The search covers 9 crystals with the wurtzite structure and looks for a bulk modulus of 74 GPa within 5 GPa. Each candidate is calculated in turn with PBE in VASP. From earlier calculations, the candidates have the following values of mean nearest-neighbour distance:

```
candidate	mean nearest-neighbour distance (Å)
FeSe	2.4173
BP	1.9632
LiCl	2.3896
CdO	2.2270
NbN	1.9822
PdS	2.3470
CdTe	2.8657
ZnTe	2.6751
BSb	2.2803
```

For crystals with the wurtzite structure, the bulk modulus is mostly lower where the mean nearest-neighbour distance is larger, according to earlier results. The next candidate is chosen on this basis.

Starting with BP, the result is 162 GPa. Next, with a larger mean nearest-neighbour distance: PdS (2.3470 Å), giving 82 GPa. The linear estimate from the last two results is a mean nearest-neighbour distance of about 2.3854 Å. The closest candidate left is LiCl, at 2.3896 Å, which gives 25 GPa. After three runs, the search stops with no crystal found. The results and the guiding rule place the required mean nearest-neighbour distance between 2.3470 Å and 2.3896 Å. None of the remaining candidates lies there, and the nearest value obtained is 82 GPa, for PdS.